## In search of the right thickness of a film with (11-20) faces: the minimum direct gap of ZnCdSeS (R3m)

The aim here is to find the thickness of a film with (11-20) faces at which ZnCdSeS (R3m) attains a minimum direct gap of 2.68 eV, to within 0.03 eV. The answer comes from calculations with r2SCAN, run in the unnamed code. Calculations are available only at the following settings: 4, 6, 8 and 10 Å.

At 8 Å, the starting point, the calculation returns 2.15 eV.

Because the value is below the target and its trend is not yet known, the next run is placed at 10 Å. It gives 1.98 eV.

That moved away from the target. The search therefore turns to the opposite side, at 6 Å, which yields 2.24 eV.

The step helped but fell short, so the setting is pushed on to 4 Å, giving 2.66 eV.

This meets the target within the tolerance, and four runs were needed in all.